# Finding the biaxial strain in the (10-10) plane at which MnFe3Co2 (P-3m1) reaches a given density

At which biaxial strain in the (10-10) plane does the density of MnFe3Co2 (P-3m1) reach 8.487 g/cm³, within 0.020 g/cm³? Calculations with PBEsol in Quantum ESPRESSO answer this. No setting other than -1, 0, +1 and +2 % can be run.

A first calculation at 0 % yields 8.585 g/cm³.

+2 % is run next, because the value is too high and stretching a crystal usually lowers its density. It gives 8.372 g/cm³.

A straight line through the last two runs reaches the target near +0.9 %. The nearest available setting, +1 %, gives 8.481 g/cm³.

That is within tolerance, so no further run is needed. The search took three runs.